Candidates are drawn from 12 crystals that contain tin, and for each in turn the volume per atom is calculated with r2SCAN in VASP. The aim is a value of 29.21 Å³, within 0.60 Å³.

Each candidate's mean atomic mass, known beforehand, is given in the table below.

```
candidate                  mean atomic mass (u)
Si2GeSn (P-4m2)                              62
GeSn5N8 (F-43m)                              56
SnPbSe2 (Pmm2)                              121
Ag6SnSb (Pmm2)                              111
CaSnBi2 (P4/mmm)                            144
Zn2Sn2As3P (C2)                              78
Mg2ZnSnO4 (P4/mmm)                           37
Cu3Ag9Sn4 (Pm)                              102
Ag2SnBr4Cl2 (I4/mmm)                         81
LiSnP (P4/nmm)                               52
BaSrTiSnO6 (Pmmm)                            49
BaSnO3 (cubic perovskite)                    61
```

Earlier results for crystals that contain tin show that those with a higher mean atomic mass mostly have a larger volume per atom. This guides the choice of candidate.

The first candidate is BaSnO3, with a volume per atom of 14.15 Å³. The value lies below the target, so CaSnBi2, whose mean atomic mass of 144 u is higher, is calculated next, giving 29.55 Å³. This crystal meets the target within the tolerance and is the one sought, found after two runs.